Which of 9 crystals that contain aluminium has a formation energy of -1.12 eV/atom, within 0.09 eV/atom? The formation energy is calculated with SevenNet-0 in SevenNet, one candidate at a time.

For each candidate, the mean nearest-neighbour distance is known from earlier calculations:

| candidate | structure | mean nearest-neighbour distance (Å) |
|---|---|---|
| Ca2TaAlO6 | Fm-3m | 2.07 |
| YSc3Al3In2N9 | P31m | 2.16 |
| Al5B3N8 | Pm | 1.70 |
| Al2Ga3InAs5N | Cm | 2.33 |
| BeAl2Ni3 | P-3m1 | 2.40 |
| AlGaO3 | R3 | 1.90 |
| Y3Al2N5 | Immm | 2.22 |
| Al5Si | C2/m | 2.79 |
| Al3In5P8 | R3m | 2.47 |

For crystals that contain aluminium, earlier results link a larger mean nearest-neighbour distance to a higher formation energy in most cases, which guides the choice of candidate. For AlGaO3, the first candidate, the formation energy is -2.39 eV/atom. The value is too low, so Al2Ga3InAs5N is tried next for its larger mean nearest-neighbour distance of 2.33 Å. It gives -0.26 eV/atom. Through the last two results, a straight line meets the target near a mean nearest-neighbour distance of 2.16 Å. YSc3Al3In2N9, with 2.16 Å, is closest of those left and gives -1.09 eV/atom. The search therefore ends here with the crystal sought.